Screening of crystals of space group P2_1/m for a target band gap

Of 15 crystals of space group P2_1/m, one is sought whose band gap comes to 6.08 eV, within 0.20 eV. Each candidate is calculated in turn with HSE06 in VASP. Structural relaxation preceded these calculations and used PBEsol.

The mean atomic mass of each candidate is already known:

```
candidate	mean atomic mass (u)
HfSn2N4	67
GeSn2N4	52
Ta2Te3	149
RbHfAgTe3	126
ZrHfO4	56
Pb3TeSe2	151
CdBiBrO2	87
NaAsH4O5	17
CrCdO2	49
Sn2SeS	87
Na3MnAsCO7	25
SrTeO3	53
CsAg2BrCl2	83
Hf2VN3	75
KHS	24
```

The search is guided by a trend seen in earlier results for crystals of space group P2_1/m: where the mean atomic mass is higher, the band gap is mostly smaller.

The search starts with RbHfAgTe3, which gives 0.76 eV. To raise the result, a crystal with a lower mean atomic mass is taken: KHS (24 u). Its result is 4.57 eV. This is too low, so the next candidate has a lower mean atomic mass: NaAsH4O5, at 17 u. It gives 5.93 eV. This is the crystal that was looked for, and the search stops here.